We searched for the share of As replaced by Sn that brought the lattice parameter a of SrCuAs (P6_3/mmc) to 4.232 Å, within 0.001 Å, using r2SCAN+D3(BJ) calculations performed with the unnamed code. The grid of settings comprised 0, 4.17, 6.25 and 12.5 % only.

The initial setting was 0 %, giving 4.223 Å.
Since the result from the extreme setting used first was too low, all remaining candidates lay on one side of it. The run with 6.25 % followed and yielded 4.232 Å.
The result met the target of 4.232 Å within the tolerance, so no further runs were made.